Target: a density of states near the Fermi level of 0.870 states/eV per atom ± 0.030 states/eV per atom. Candidates: 10 crystals that contain tantalum. Method: r2SCAN+SOC, VASP, one candidate per run. Geometries were taken from a prior relaxation with r2SCAN.

Known mean atomic mass of the candidates:

\begin{tabular}{lrr}
\hline
candidate & structure & mean atomic mass (u) \\
\hline
TaRuPb2O6 & P4/mmm & 79.2 \\
Ba2TaFeO6 & P4/mmm & 60.7 \\
TaGe & Cmcm & 126.8 \\
TaAu & P4/nmm & 189.0 \\
TaVN2 & P-6m2 & 65.0 \\
TaSiGe & Fdd2 & 93.9 \\
Ta3Mo5 & Im-3m & 127.8 \\
Ta3W2 & I4/mmm & 182.1 \\
Sr2TaFeO6 & P4/mmm & 50.8 \\
Ta3W5 & Im-3m & 182.8 \\
\hline
\end{tabular}

Within crystals that contain tantalum, the mean atomic mass and the density of states near the Fermi level have so far tended to rise together, those with a higher mean atomic mass mostly having a higher density of states near the Fermi level. This informs the selection. First to be calculated is Sr2TaFeO6, with 0.144 states/eV per atom. Too low. Moving to a higher mean atomic mass, the search takes Ta3W2, whose mean atomic mass is 182.1 u, and obtains 0.849 states/eV per atom. The crystal sought has thus been found, and the search is complete.